**Tuning the mean nearest-neighbour distance of Cs2ClF (R-3m) by biaxial strain in the (0001) plane**

At which biaxial strain in the (0001) plane does the mean nearest-neighbour distance of Cs2ClF (R-3m) reach 3.1739 Å, within 0.0020 Å? We answer this with r2SCAN calculations in VASP 6.6.1. The settings available for the runs are -1.2, 0, +1.2 and +2.4 %, and no others.

The first run, at +2.4 %, gives 3.1871 Å.
The value so far is too high. Since stretching a crystal usually moves its atoms apart, we move to 0 %, which gives 3.1620 Å.
The linear estimate from the last two runs puts the target near +1.1 %. We run at +1.2 %, the closest setting available, and get 3.1744 Å.
That is within the tolerance, and the search ends after three runs.